**Tuning the formation energy of TaNbP2 (Cm) through the share of P replaced by As**

The question here is which share of P replaced by As brings the formation energy of TaNbP2 (Cm) to -0.590 eV/atom within 0.020 eV/atom. It is answered with PET-OMat-S calculations in UPET. At settings other than 0, 16.7, 50, 83.3 and 100 %, no runs could be done.

At 83.3 %, the first calculation gives -0.648 eV/atom.

The value is too low. Since a single run does not show the direction, a second run follows at 100 %, giving -0.591 eV/atom.

The difference from the target is within the tolerance, and the search was complete after two runs.